Question: at which biaxial strain in the (001) plane does the volume per atom of VIrSi2 (Pmc2_1) reach 13.03 Å³, within 0.01 Å³? Calculations with PBEsol in VASP are used to find out. Runs can be done only at -3, -2, -1 and 0 %.

Starting at 0 %, the calculation gives 13.25 Å³. So far the value is too high. Known from physics: stretching a crystal usually gives it more volume. Next run uses -2 % and gives 13.10 Å³.

On a linear estimate the target lies at about -2.9 %. The closest setting that can be run is -3 %: 13.03 Å³. Close enough to 13.03 Å³. Stopped after three runs.